Adjusting pressure to reach a target volume per atom for Sn2Se6C (C222)

Using PET-OMat-S+D3(BJ) in UPET 0.3.1, I search for the pressure that gives Sn2Se6C (C222) a volume per atom of 30.23 Å³, with a tolerance of 0.20 Å³. In this workflow I am limited to the settings 0, 1.5, 3 and 4.5 GPa.

I start at 0 GPa, which gives 33.53 Å³. So far the result has been too high. Pressure lowers the volume per atom, which is why I chose 3 GPa for the next run. The result was 30.20 Å³. The search is complete after two runs, as the result falls within the tolerance.